This entry finds the share of Cd replaced by Ga at which the lattice parameter c of CdCN2 (R-3m) reaches 14.28 Å, within 0.02 Å. Calculations with PET-OMat-S in UPET supply each value. Runs are possible at 0, 6.25, 12.5 and 25 % only.

The first run, at 12.5 %, gives 14.47 Å. That exceeds the target. To learn which way to go, a second run at 25 % follows and returns 14.28 Å. With this result inside the tolerance, the search concludes after two runs.